For Mg2TeS (P3m1), runs with PBEsol in the unnamed code search for the biaxial strain in the (0001) plane that brings the in-plane stress to 0.5 GPa, within 0.1 GPa. At settings other than -2, -1, +1 and +2 %, no runs can be done.

First run: +2 %, giving 1.1 GPa. Next is -1 %, chosen because more stretching needs more tensile stress and the value so far is too high. It gives -0.7 GPa. A straight line through the last two runs reaches the target at about +1.0 %. The nearest available setting, +1 %, gives 0.6 GPa. This falls within the tolerance, so the search for 0.5 GPa ends with three runs.

Each run named in the text is listed here, earliest first.

| strain (%) | in-plane stress (GPa) |
|---|---|
| 2 | 1.1 |
| -1 | -0.7 |
| 1 | 0.6 |